We search for the share of Y replaced by Sc at which the bulk modulus of YB2 (P6/mmm) reaches 172.9 GPa within 1.0 GPa, using PBEsol calculations in VASP. The available settings are limited to 0, 25, 50, 75 and 100 %.

At 25 %, the first calculation yields 177.6 GPa.

This is too high, and a single run does not show which way to go, so we add a run at 75 %. It gives 191.6 GPa.

A straight line through the last two runs reaches the target at about 8 %. The nearest available setting is 0 %, which gives 172.7 GPa.

This value is within the tolerance, which ends the search.